This section searches for the biaxial strain in the (010) plane at which Ta2NbVO8 (Cmmm) has a maximum atomic spin moment of 2.08 μB, within 0.01 μB. The runs use rSCAN in VASP. The geometries come from an earlier relaxation with PBEsol. Results are available for -3, -2, -1 and 0 %, and nowhere in between.

First, at 0 %: 2.22 μB.

With the first run at an extreme setting and a result above the target, there is no room to go further out. The search continues with -1 % and obtains 2.18 μB.

A linear estimate from the previous two runs gives about -3.5 %. Next comes -3 %, the nearest available setting, with 2.07 μB.

With the target of 2.08 μB met within the tolerance, the search ends.

In the order in which they were made, the runs described above are as follows.

| strain (%) | max. spin moment of an atom (μB) |
|---|---|
| 0 | 2.22 |
| -1 | 2.18 |
| -3 | 2.07 |